### Search across crystals of four elements for a given minimum direct gap

Target: a minimum direct gap of 0.7 eV, within 0.1 eV, among 14 crystals of four elements. Candidates are calculated sequentially with rev-vdW-DF2 in VASP. The candidates and their volume per atom, as found in earlier calculations, are as follows.

| candidate | structure | volume per atom (Å³) |
|---|---|---|
| GeSn2Se3S3 | Cm | 23.5 |
| CuBiSeCl2 | Cmcm | 23.1 |
| NbInPb2O6 | Pmm2 | 15.2 |
| CdSnP2S6 | R-3 | 23.1 |
| SrSiS2F2 | Pmn2_1 | 20.2 |
| BeCdH2F2 | Cmmm | 12.3 |
| SiSnTe2F2 | Pmn2_1 | 26.8 |
| AlGa2BN4 | P-42m | 9.7 |
| BaSn2PbO6 | Amm2 | 14.2 |
| AlB3AsN3 | Imm2 | 11.8 |
| ScGa2BN4 | P3m1 | 10.0 |
| Ga2InBN4 | P3m1 | 10.5 |
| AgCNO | P2_1/m | 14.9 |
| Pb4As2Te2S5 | R-3m | 26.1 |

Among crystals of four elements, a larger volume per atom has mostly gone with a smaller minimum direct gap in earlier results. The search uses this to decide which candidate to try. The first candidate is BaSn2PbO6, with a calculated minimum direct gap of 1.5 eV. Too high. The next choice is SrSiS2F2, whose volume per atom of 20.2 Å³ is larger, and it yields 2.7 eV. This goes against expectation: SrSiS2F2 brings the value further from the target, so factors other than the volume per atom play a part. The search proceeds. Since the value is too high, SiSnTe2F2 is tried next because of its larger volume per atom of 26.8 Å³. Its result is 0.6 eV. This is the crystal the search was looking for, so it ends here.